We seek the biaxial strain in the (0001) plane at which the mean nearest-neighbour distance of Co3RuSi3Ge (R3) equals 2.328 Å to within 0.001 Å. The calculations use PBEsol as implemented in VASP 6.6.1. Runs are limited to -3, -2, -1 and 0 %, and no intermediate settings are available.

The first run, at 0 %, gives 2.330 Å. Physically, stretching a crystal usually moves its atoms apart. As the value so far is too high, the next run was made with −2 %, which yields 2.313 Å.

Since the results at −2 % and 0 % bracket the target, we choose −1 %, which lies between the two, and obtain 2.324 Å. None of the available settings gives a result within the tolerance of the target value. The target, 2.328 Å, lies between the results for −1 % and 0 %, which are adjacent settings. The closest result is 2.330 Å, for 0 %, and a straight line between the two results meets the target at about −0.3 %.

The runs described above are listed in the table below in the order in which they were carried out.

```
strain (%)  mean nearest-neighbour distance (Å)
0                                         2.330
−2                                        2.313
−1                                        2.324
```